## A search of crystals that contain tantalum for a chosen formation energy

A formation energy of -0.60 eV/atom, within 0.09 eV/atom, is sought among 12 crystals that contain tantalum. The formation energy of each candidate is obtained separately from a TM calculation in VASP.

The candidates are listed below together with their known mean atomic mass.

| candidate | structure | mean atomic mass (u) |
|---|---|---|
| TaW2N3 | R32 | 98.44 |
| TaAu | P4/nmm | 188.96 |
| Ta2VN3 | R32 | 75.81 |
| Ta2WMoP4 | Pmm2 | 95.70 |
| ZrTaCo4Si4 | Cmmm | 62.02 |
| ZrTa3C4 | Pm-3m | 85.26 |
| Ta3WSi2 | Fmm2 | 130.48 |
| ZrTaN2 | Pmma | 75.05 |
| TaCo2 | cubic Laves | 99.61 |
| TaNbIn2O8 | P2 | 52.62 |
| TaNbCo4 | Pmma | 84.93 |
| TaInO4 | P2/c | 59.96 |

Within crystals that contain tantalum, previous results suggest that a higher mean atomic mass usually comes with a higher formation energy, so the mean atomic mass serves as a guide.

1. First to be calculated is TaNbIn2O8, which comes out at -2.41 eV/atom.
2. Since the result lies below the target, the next candidate should have a higher mean atomic mass. The crystal Ta3WSi2, with 130.48 u, gives -0.57 eV/atom.

This result lies within the tolerance, and the crystal is the one sought.